Screening crystals of four elements by band gap

Question: which of the 12 crystals of four elements reaches a band gap of 1.048 eV, within 0.090 eV? It is answered by calculating one candidate at a time with rVV10 in Quantum ESPRESSO 7.5. The crystal structures were relaxed beforehand with another method, PBEsol.

Known in advance is the mean atomic mass of every candidate:

```
candidate          mean atomic mass (u)
KSc2CuO4 (C2/m)                      32
AlInBiAs (Pmm2)                     106
LiCuBrCl (P3m1)                      46
Ta3W2MoN6 (P3)                       91
Sc6AlInN8 (P-42m)                    33
Cd3HgTe3S (P3m1)                    119
MgCd2C3N6 (C2/m)                     31
ScAl2InN4 (P-42m)                    34
Sb2TeSeS (P2_1/m)                    96
TaNb3CN3 (Pmm2)                      64
Y2AlInN4 (R3m)                       47
MgZnPI (Pm)                          62
```

Since earlier results for crystals of four elements mostly pair a higher mean atomic mass with a smaller band gap, this trend directs the search. First comes AlInBiAs. Its band gap is 0.000 eV. Since the value is too low, the search moves to a lower mean atomic mass. The choice is TaNb3CN3 (64 u), which gives 0.000 eV. Below the target: a lower mean atomic mass is needed, and KSc2CuO4, at 32 u, gives 2.646 eV. By a linear estimate from the last two results, the target lies at a mean atomic mass near 51 u. Closest among the rest is Y2AlInN4, at 47 u, which gives 1.035 eV. The search therefore ends here, after four runs, with the crystal that reaches 1.048 eV.